Aim: find among 13 crystals of three elements one whose minimum direct gap is 0.65 eV, within 0.10 eV. Candidates are run one by one with r2SCAN in the unnamed code. These runs used structures relaxed previously with PBEsol. The mean atomic mass of every candidate is already known and is listed below.

| candidate | mean atomic mass (u) |
|---|---|
| GaIn6P7 (R3m) | 69.7 |
| Cu4SnP10 (R3m) | 45.5 |
| SnPb4Se5 (R-3m) | 134.2 |
| ZnPb6Te7 (R-3m) | 157.3 |
| AlBiO3 (R3c) | 56.8 |
| ZnPb6Se7 (R-3m) | 133.0 |
| ZnPb6S7 (R-3m) | 109.5 |
| ScAlO3 (R-3c) | 24.0 |
| Ga4InAs5 (R3m) | 76.8 |
| Ca3CdO4 (P4/mmm) | 37.1 |
| MoPbO5 (Amm2) | 54.7 |
| MgZnO2 (C2/m) | 30.4 |
| Mg3CdO4 (Pm) | 31.2 |

Among crystals of three elements, a higher mean atomic mass has mostly gone with a smaller minimum direct gap in earlier results. The search uses this as a guide.

First up is MgZnO2, which gives 3.15 eV. As the result is above the target, the next candidate should have a higher mean atomic mass. ZnPb6S7, at 109.5 u, comes out at 0.58 eV. That matches the target of 0.65 eV. Search closed after two runs.